Screening arsenic-doped crystals for a target substitution energy

The question was which of 15 arsenic-doped crystals had a substitution energy of 2.56 eV, within 0.30 eV. The substitution energy was calculated for one candidate at a time with SevenNet-0 in SevenNet 0.13.0. Below, each candidate is listed with its change in volume per atom, taken from earlier calculations.

```
candidate   crystal structure                      defect  change in volume (%)
ZnTe              zinc blende  As-doped, cell of 32 atoms                 -1.12
Mo3Sb7                  Im-3m  As-doped, cell of 40 atoms                 -0.43
Sc2O3                    R-3c  As-doped, cell of 40 atoms                  3.37
Si2GeSn                 P-4m2  As-doped, cell of 32 atoms                 -1.31
ZrSn3S8                  R-3m  As-doped, cell of 24 atoms                  0.98
LaCuSO                 P4/nmm  As-doped, cell of 32 atoms                  1.12
Li5CuSO2               P4/mmm  As-doped, cell of 36 atoms                  1.71
ZnHgTeSe                 Pmm2  As-doped, cell of 32 atoms                 -1.35
TiO2                 I4_1/amd  As-doped, cell of 30 atoms                  4.50
LaYGeO5                    Pc  As-doped, cell of 32 atoms                  4.32
CoNiRuGe6                P3m1  As-doped, cell of 36 atoms                 -0.93
BaAl2Se2S2               Cccm  As-doped, cell of 28 atoms                  1.15
Si2N2O                 Cmc2_1  As-doped, cell of 30 atoms                  2.92
Li2Se            antifluorite  As-doped, cell of 48 atoms                 -0.44
GeC               zinc blende  As-doped, cell of 32 atoms                  4.30
```

The search was guided by a trend seen earlier for arsenic-doped crystals: where the change in volume per atom was larger, the substitution energy was mostly higher as well.

1. As-doped ZnHgTeSe was calculated first. Its substitution energy was 0.58 eV.
2. Since the value fell short of the target, the next candidate was As-doped Mo3Sb7, with a larger change in volume per atom of -0.43 %. Its result was -0.27 eV.
3. Contrary to the rule of thumb, As-doped Mo3Sb7 gave a value further from the target. The change in volume per atom alone did not decide the outcome. To raise the value, As-doped Li5CuSO2 was calculated next, its change in volume per atom being 1.71 % and thus larger. The result was 2.39 eV.

As this crystal met the target of 2.56 eV, it was taken as the result of the search.